Let me now determine at which pressure the mean nearest-neighbour distance of Cu (fcc) equals 2.491 Å to within 0.002 Å. I calculate it with PBE+D3(BJ), running GPAW 26.7.0. Runs are possible at 0, 2.5, 5, 7.5 and 10 GPa, and at no other settings.

At 0 GPa I obtain 2.524 Å. I have a value that is too high. Because pressure usually brings the atoms closer together, the next setting to try is 5 GPa, and it yields 2.501 Å. A linear estimate based on the last two runs points to about 7.2 GPa. At 7.5 GPa, the nearest available setting, the result is 2.490 Å. This is near enough to 2.491 Å, and the search is finished.

Here I summarise all of the runs above, keeping the order in which I made them.

| pressure (GPa) | mean nearest-neighbour distance (Å) |
|---|---|
| 0 | 2.524 |
| 5 | 2.501 |
| 7.5 | 2.490 |